I looked for a crystal among 12 crystals that contain phosphorus whose density of states near the Fermi level is 0.24 states/eV per atom, allowing 0.02 states/eV per atom either way, using PBE in VASP 6.6.1 on one candidate at a time. For reference, here is the volume per atom of every candidate from earlier calculations.

\begin{tabular}{lr}
\hline
candidate & volume per atom (Å³) \\
\hline
NaMnP (P4/nmm) & 16.64 \\
ZnRuP2 (R3m) & 19.16 \\
NiP (NiAs type) & 12.58 \\
Y2PTe2O (P-3m1) & 21.56 \\
AlFePN (P3m1) & 14.95 \\
ZrHfNiP (P2\_1/m) & 16.53 \\
Ag2PbPBr (Cmmm) & 25.97 \\
Ga2SbP (R3m) & 25.32 \\
In3SbPN (Imm2) & 25.33 \\
Au4GePbP4 (Amm2) & 20.92 \\
Na4PI2N (P3m1) & 26.92 \\
GaIn2SbP2 (I4mm) & 22.87 \\
\hline
\end{tabular}

The choice is guided by earlier results for crystals that contain phosphorus, where a larger volume per atom has mostly come with a lower density of states near the Fermi level.

Starting with Au4GePbP4, I obtain a density of states near the Fermi level of 0.33 states/eV per atom.

The result is too high. Next is GaIn2SbP2, whose volume per atom is larger at 22.87 Å³, and it gives 0.54 states/eV per atom.

Against the rule of thumb, GaIn2SbP2 takes the value further from the target. So the volume per atom is not the only factor, and the search continues. To bring the value down I go to a larger volume per atom: Na4PI2N at 26.92 Å³ gives 0.22 states/eV per atom.

This is the crystal I was looking for.